Here are 10 films with (11-20) faces that contain sulfur. We want one whose electron affinity comes to 3.01 eV, within 0.06 eV. Candidates are calculated one after another with r2SCAN in VASP. The geometries used here were relaxed in advance with PBEsol. The band gap of every candidate is known from previous calculations. Here they are.

| candidate | crystal structure | film | band gap (eV) |
|---|---|---|---|
| Pb2SeS(11-20) | P3m1 | 10.1 Å | 1.75 |
| MgCdS2(11-20) | – | 8 Å, S at the surface | 2.94 |
| K3Ag2Bi5S10(11-20) | – | 10 Å, Ag at the surface | 1.03 |
| CdPbSeS(11-20) | R3m | 8.0 Å | 1.89 |
| NaBiS2(11-20) | R-3m | 16.1 Å | 1.86 |
| Mg2Zn2SeS3(11-20) | P3m1 | 9.8 Å | 3.13 |
| Mg3TeSeS(11-20) | P3m1 | 4.2 Å | 3.54 |
| Pb2TeS(11-20) | R-3m | 4.4 Å | 1.79 |
| HgGeS(11-20) | – | 9 Å, Ge at the surface | 0.72 |
| ScInS2(11-20) | – | 7 Å, S at the surface | 1.11 |

Past calculations on films with (11-20) faces that contain sulfur point to a trend. A larger band gap mostly comes with a smaller electron affinity. This guides the choice of candidates.

The first calculation is for K3Ag2Bi5S10(11-20). It yields 4.41 eV. The result is too high. The next pick is Mg2Zn2SeS3(11-20), with a larger band gap of 3.13 eV. It returns 3.08 eV. Following a straight line through the last two points leads to a band gap of about 3.24 eV. Among the remaining crystals, Mg3TeSeS(11-20) is closest, at 3.54 eV. It yields 2.89 eV. The search ends here without a match. Judging by the results so far and the rule that guided the search, the wanted crystal should have a band gap between 3.13 eV and 3.54 eV. None of the untried candidates falls in that range. The closest result came from Mg2Zn2SeS3(11-20), with 3.08 eV.